Using GPAW with PBE, I looked for the thickness of a film with (11-20) faces at which the ionisation energy of Cd2TeSe (P3m1) came to 5.59 eV, allowing a deviation of 0.01 eV. The set of settings open to calculation was 4.5, 6.8, 9.1 and 11.3 Å, and nothing else.

At 4.5 Å, the first result was 5.71 eV. The result from the first run, made at an end setting, was too high. Because no setting existed past that end, the search could only continue in one direction, and 6.8 Å gave 5.62 eV. The step was in the right direction but too small. Going further to 11.3 Å gave 5.46 eV. Since the target fell between the values at 6.8 Å and 11.3 Å, I tried 9.1 Å, which lies in between. That gave 5.59 eV. The result was within the tolerance, which ended the search after four runs.

For reference, these were all the runs, in the order they were done:

| thickness (Å) | ionisation energy (eV) |
|---|---|
| 4.5 | 5.71 |
| 6.8 | 5.62 |
| 11.3 | 5.46 |
| 9.1 | 5.59 |